This example searches among 10 crystals that contain zirconium. The goal is a formation energy of −0.5397 eV/atom, within 0.1000 eV/atom. Each run calculates one candidate with SevenNet-l3i5 in SevenNet 0.13.0.

The mean atomic mass of each candidate is already known. It is listed below.

\begin{tabular}{lr}
\hline
candidate & mean atomic mass (u) \\
\hline
ZrHfTi2N4 (Pmmm) & 52.7 \\
ZrTiO4 (Cmmm) & 33.8 \\
Zr2TiGe (Heusler) & 75.7 \\
ZrCrAgTe4 (P2/m) & 108.8 \\
ZrHfTi2O8 (C222) & 41.1 \\
ZrZn2AuPd4 (R-3m) & 105.6 \\
ZrHfO4 (I4\_1/a) & 55.6 \\
BaCaZr2O6 (Imm2) & 45.6 \\
BaSrZrTiO6 (I-4) & 46.0 \\
ZrHfGe2O8 (I-4) & 45.2 \\
\hline
\end{tabular}

Earlier results for crystals that contain zirconium show that those with a higher mean atomic mass mostly have a higher formation energy. We use this to choose the next candidate.

1. For ZrHfTi2O8, the first candidate, we get −3.2229 eV/atom.
2. The value falls short of the target. Next is ZrZn2AuPd4, with a higher mean atomic mass, namely 105.6 u. The calculation gives −0.5343 eV/atom.

This matches the target of −0.5397 eV/atom, so this crystal is the answer.